The search covers 14 crystals of space group P2/m and seeks a band gap of 3.794 eV, within 0.030 eV. The band gap of each candidate is calculated separately with PBE+D3(BJ) in the unnamed plane-wave code. Earlier calculations provide the formation energy for all candidates. These values are collected below.

```
candidate,formation energy (eV/atom)
HfPtS4,-0.989
ZrPtS4,-0.973
ScCuCl4,-1.585
PtSnSe2S2,-0.461
CaCdCl4,-1.870
NbPtTe4,-0.242
TaGaTe4,-0.185
HfPtSe2S2,-0.889
FeCoO4,-1.022
TiPtS4,-0.862
ScTaBi2Cl2,-0.609
CoNiO4,-0.777
VPtS4,-0.614
Bi4Se3S3,-0.435
```

Within crystals of space group P2/m, earlier results link a higher formation energy to a smaller value of band gap in most cases. The candidates are chosen accordingly.

The search starts with VPtS4, whose band gap comes out as 0.000 eV.

Too low a value calls for a lower formation energy, so CaCdCl4 (−1.870 eV/atom) follows. It gives 3.791 eV.

The result for CaCdCl4, 3.791 eV, lies within the tolerance, which ends the search after two runs.